### Finding the share of Al replaced by Ga that gives Al2Ru (Fddd) a chosen volume per atom

Which share of Al replaced by Ga gives Al2Ru (Fddd) a volume per atom of 13.86 Å³, within 0.02 Å³? Calculations with PET-OMat-S+D3(BJ), carried out in UPET, settle this. Calculations are available only at 0, 25, 50, 75 and 100 %.

The initial run is made at 50 % and gives 13.75 Å³. This value is too low. One run does not show which way to move, so a second run is made at 100 %. It gives 13.99 Å³. A straight line through the last two runs reaches the target at about 73 %. The nearest available setting is 75 %, which gives 13.87 Å³. This lies within the tolerance of the target, and the search ends.